Target: a volume per atom of 32.19 Å³ ± 0.02 Å³ for In4Sb3P (Pmm2), by adjusting the strain along [001] under uniaxial stress. Calculations: PBEsol, VASP 6.6.1. Runs are restricted to 0, +1.2, +2.4 and +3.6 %, and no other settings can be requested.

Starting at +1.2 %, the result is 32.25 Å³.

Stretching a crystal usually gives it more volume. With the value so far too high, the search continues at 0 %, which yields 32.14 Å³.

No setting reaches the target. 0 % and +1.2 % are neighbouring settings whose results bracket 32.19 Å³, but neither lies within the tolerance. The closer one is 0 %, with 32.14 Å³. A straight line between the two results reaches the target at about +0.5 %.